At which share of Si replaced by Ge does the lattice parameter b of Zr4Pd3PtSi4 (Pm) reach 3.9282 Å? A deviation of 0.0050 Å is allowed. The runs use PET-OMat-S in UPET. The settings at which a calculation may be performed are restricted to 0, 25, 50, 75 and 100 %.

Start at 50 %. The result is 3.9688 Å. This is too high. One run does not show which way to go. So the second run is at 75 %. It gives 4.0003 Å. A linear estimate puts the target near 18 %. The nearest setting available is 25 %. There the result is 3.9521 Å. A straight line through the last two runs reaches the target at about 0 %. The nearest available setting is 0 %. It gives 3.9282 Å. The target is met within the tolerance. That ends the search after four runs.

Here are all the runs described above. They are listed in the order they were made.

```
share replaced (%)   b (Å)
50                  3.9688
75                  4.0003
25                  3.9521
0                   3.9282
```